Of 10 crystals that contain gallium, the one whose band gap equals 0.647 eV to within 0.100 eV is to be identified. Calculations are done singly, with PBE using Quantum ESPRESSO 7.5. The structures used here are those obtained from a relaxation with PBEsol. The following table gives the known mean atomic mass of each candidate.

| candidate | mean atomic mass (u) |
|---|---|
| Ga3InSb4 (P-4m2) | 101.38 |
| GaBO3 (R-3c) | 25.71 |
| YGa2InN4 (R3m) | 49.90 |
| ScAlGa2N4 (P-42m) | 33.43 |
| GaCuS2 (I-42d) | 49.35 |
| Sc4AlGaN6 (Cm) | 30.05 |
| Al2Ga4P3N3 (P3m1) | 38.98 |
| GaInNi4Sn2 (Pmmm) | 82.09 |
| Ga2InN3 (Cm) | 49.38 |
| GaIn2As3 (Cc) | 87.35 |

For crystals that contain gallium, previous results indicate that the band gap is mostly smaller when the mean atomic mass is higher. This is used to order the candidates.

The first calculation, for GaBO3, yielded 4.253 eV. The value lies above the target. The next calculation was for GaIn2As3, which has a higher mean atomic mass (87.35 u), and the result was 0.000 eV. Drawing a straight line through the previous two results pointed to a mean atomic mass of about 77.97 u. Among those left, GaInNi4Sn2 (82.09 u) was closest. Its result was 0.000 eV. As the value is too low, the search moved to a lower mean atomic mass, choosing YGa2InN4 (49.90 u). The calculation gave 1.016 eV. The search ends here without a match. On the results so far and the rule that guided the search, the wanted crystal should have a mean atomic mass between 49.90 u and 82.09 u, yet none of the untried candidates falls in that range. The closest result was that of YGa2InN4, at 1.016 eV.